The goal is a mean nearest-neighbour distance of 1.9782 Å for Si6GeSn2C7 (P3m1), within 0.0005 Å. The setting varied is the biaxial strain in the (0001) plane. Calculations use PBE in VASP 6.6.1. Only the settings 0, +0.8, +1.6 and +2.4 % are available for runs.

The starting setting is 0 %. The calculated value there is 1.9688 Å. The current value is too low. It is known that stretching a crystal usually moves its atoms apart. The search therefore moves to +0.8 %, which gives 1.9718 Å. A linear estimate from the last two runs puts the target near +2.51 %. The closest setting that can be used is +2.4 %. It gives 1.9784 Å. The result matches the target of 1.9782 Å within the tolerance. No further runs are needed.